This example asks at which biaxial strain in the (11-20) plane the mean nearest-neighbour distance of Si3N4 (P31c) equals 1.7274 Å, to within 0.0010 Å. We answer it by calculations in UPET 0.3.1 with PET-OMat-S. Calculations are available only at the following settings: -1.5, 0, +1.5 and +3 %.

The first run, at +1.5 %, gives 1.7498 Å. The value so far is too high. Since stretching a crystal usually moves its atoms apart, the next setting should lie on the side this indicates, so we try −1.5 %. It gives 1.7279 Å. This lies close enough to the target, and we stop here.